I want to find the biaxial strain in the (001) plane at which NbCoRhRu (Pmmm) has a Fermi velocity of 3.93 ×10⁵ m/s, within 0.02 ×10⁵ m/s. For this, I run PBEsol calculations in VASP. I can run the calculations only at the following settings: 0, +1.5, +3 and +4.5 %.

My first calculation is at 0 %, with a result of 3.99 ×10⁵ m/s. I began at the extreme setting of the range. That result was above the target, which leaves only the settings on one side. With +1.5 % I get 3.92 ×10⁵ m/s. This is within the tolerance, so I stop here.